This section records a search among 13 crystals with the Heusler structure that contain tungsten for one with a density of 13.82 g/cm³, within 0.20 g/cm³. Each candidate was calculated in turn with PET-OMat-S in UPET.

I already had the mean atomic mass for each candidate, as given below.

| candidate | mean atomic mass (u) |
|---|---|
| AlRu2W | 103.24 |
| TaWMo2 | 139.17 |
| V2ReW | 117.98 |
| TaRu2W | 141.73 |
| V2WMo | 95.42 |
| Mn2AlW | 80.17 |
| TaV2W | 116.67 |
| Ta2CoW | 151.17 |
| Ta2OsW | 183.99 |
| NbV2W | 94.66 |
| Ni2WSb | 105.75 |
| GaCoW2 | 124.08 |
| NbWMo2 | 117.16 |

Among crystals with the Heusler structure that contain tungsten, earlier results show that those with a higher mean atomic mass mostly have a higher density. I used this to guide the choice.

The first candidate is Ni2WSb, and its density comes out as 12.12 g/cm³.

Since the result is too low, the next candidate has a higher mean atomic mass. I chose V2ReW (117.98 u), which gives 13.69 g/cm³.

This crystal is the one I was looking for.